Calculations with PBEsol in VASP were used to find the biaxial strain in the (0001) plane at which Zn2Cd2SeS3 (P3m1) attains a band gap of 0.79 eV, within 0.01 eV. The settings available for the runs are limited to -3, -1.5, 0, +1.5 and +3 %.

A first run was made at 0 % and gave 0.73 eV.

As the value was too low and the direction of change was not yet known, a second run was made at +1.5 %. It gave 0.79 eV. This lies within the tolerance, and the search was ended after two runs.